At what biaxial strain in the (110) plane does the strain normal to the plane of InBN2 (P-4m2) reach -0.520 %, to within 0.100 %? We answer this with calculations using PBEsol in Quantum ESPRESSO. We can carry out runs at -1, -0.5, +0.5 and +1 % and at no other settings.

The search opens with a run at +1 %, which gives -1.052 %.

So far the value is too low. Physics gives a clear hint here: a crystal that is stretched in a plane usually gets thinner across it. Following that hint, we move to -0.5 % and obtain 0.518 %.

Drawing a straight line through the last two results, we expect the target at roughly +0.49 %. We run at +0.5 %, the closest available setting, and obtain -0.521 %.

The search is finished, since this value is close enough to -0.520 %. It took three runs.